**Locating a wanted net spin moment per atom among crystals that contain iron**

Among 13 crystals that contain iron, the aim is to find a crystal with a net spin moment per atom of 0.924 μB, within 0.060 μB. The calculations use r2SCAN in VASP and treat one candidate at a time. The crystal structures had been relaxed with PBE before these calculations. Earlier calculations give the following density of states near the Fermi level for each of the candidates.

| candidate | structure | DOS within 0.2 eV of the Fermi level (states/eV per atom) |
|---|---|---|
| Cd2FeAgTe4 | Cm | 0.34 |
| MnFeNi3Pt3 | P-4m2 | 0.42 |
| Fe3Pt2 | I4/mmm | 0.69 |
| Y2MnFeO6 | Fm-3m | 0.23 |
| LaFe2SbO6 | R32 | 0.28 |
| Cr2FeAuO4 | C2/m | 0.28 |
| Fe4Ni | R-3m | 0.63 |
| FeB | Pnma | 0.57 |
| Fe2CoNi | R3m | 0.91 |
| Ba2VFeO6 | P4/mmm | 0.15 |
| FeNi2Ir | Pmm2 | 0.68 |
| Cr3Fe3Sn2 | P-6m2 | 0.47 |
| Fe6PtGe | P4/mmm | 0.75 |

Earlier results for crystals that contain iron show that those with a higher density of states near the Fermi level mostly have a larger net spin moment per atom. This guides the choice of the next candidate. MnFeNi3Pt3 is calculated first. Its net spin moment per atom is 1.315 μB. The result lies above the target. The next candidate therefore has a lower density of states near the Fermi level: LaFe2SbO6, at 0.28 states/eV per atom, which gives 0.950 μB. The crystal therefore meets the condition, and no further candidates need to be checked.